Among 9 crystals that contain tin, one with a band gap of 1.8 eV within 0.1 eV is sought. PBE+D3 calculations in SIESTA, one candidate at a time. Structures were relaxed beforehand with PBEsol. Known mean atomic mass of each candidate:

| candidate | structure | mean atomic mass (u) |
|---|---|---|
| Ge3SnO8 | Immm | 38.7 |
| SiGe2SnO8 | Immm | 35.0 |
| MgSnO3 | R32 | 38.2 |
| SnSiO4 | P-42_1m | 35.1 |
| Si2GeSn3N8 | Pm | 42.6 |
| ZnHgSnS4 | I-4 | 73.3 |
| CdCu2SnTe4 | I-42m | 108.6 |
| CdCu2SnTe2S2 | Fmm2 | 84.7 |
| ZnSnSb2 | I-42d | 106.9 |

Previous results for crystals that contain tin mostly pair a higher mean atomic mass with a smaller band gap, and candidates are chosen accordingly.

1. Candidate 1 is ZnHgSnS4, with a band gap of 1.5 eV.
2. Since the target is undershot, the next candidate is Si2GeSn3N8, whose mean atomic mass is lower at 42.6 u, and it returns 1.3 eV.
3. The result for Si2GeSn3N8 runs against the rule of thumb, showing that more than mean atomic mass matters. The search continues. Since the result falls short, the next pick has a lower mean atomic mass: SiGe2SnO8 at 35.0 u, yielding 1.8 eV.

This crystal is the one looked for, and the search ends here.